## Selecting from crystals that contain magnesium by effective electron mass

Sought here is a crystal among 12 crystals that contain magnesium with an effective electron mass of 0.28 mₑ, within 0.04 mₑ. Values come from PBE in CP2K 2026.2, one candidate at a time. Known values of the band gap, from earlier calculations, for each candidate:

| candidate | structure | band gap (eV) |
|---|---|---|
| MgCd7Se8 | P3m1 | 0.630 |
| MgGaInO4 | R3m | 1.775 |
| Ba2MgTe3 | P-6 | 0.947 |
| MgSiO3 | R-3c | 3.612 |
| MgCd4TeS4 | I-4m2 | 0.557 |
| Mg2SiCO6 | R32 | 4.219 |
| MgZn3F8 | Immm | 3.987 |
| Mg2HfSiO6 | R3 | 4.840 |
| CaMgRh4O8 | F-43m | 1.030 |
| CaMgC2O6 | R-3 | 4.960 |
| Mg4SiGeO8 | C2/m | 2.994 |
| MgCd3Se4 | Amm2 | 0.860 |

Guiding the choice is a trend from earlier results for crystals that contain magnesium: those with a larger band gap mostly have a larger effective electron mass.

With MgCd3Se4 as the starting point, the result is 0.09 mₑ.

Too low. Turning to a larger band gap, the next candidate is MgGaInO4 (1.775 eV), which gives 0.23 mₑ.

Below target, so the search moves to a larger band gap: Mg4SiGeO8 at 2.994 eV gives 0.34 mₑ.

Between 1.775 eV and 2.994 eV is where the band gap of the wanted crystal should lie, judging by the results so far and the rule used for the search. No untried candidate lies in that range, so the search ends without a result. The closest value, 0.23 mₑ, belongs to MgGaInO4.